Setting the mean nearest-neighbour distance of Si (C2/m) through adjustment of the biaxial strain in the (001) plane

Using the unnamed code with r2SCAN, a series of runs is made to locate the biaxial strain in the (001) plane at which the mean nearest-neighbour distance of Si (C2/m) matches 2.3437 Å to within 0.0006 Å. The set of permitted settings is limited to -0.8, 0, +0.8 and +1.6 %, and any run must use one of these.

At 0 %, the starting point, the result is 2.3397 Å. The value so far is too low. Since stretching a crystal usually moves its atoms apart, the next setting lies on the side this indicates, and +0.8 % gives 2.3440 Å. This is within tolerance of the target, so the search ends here.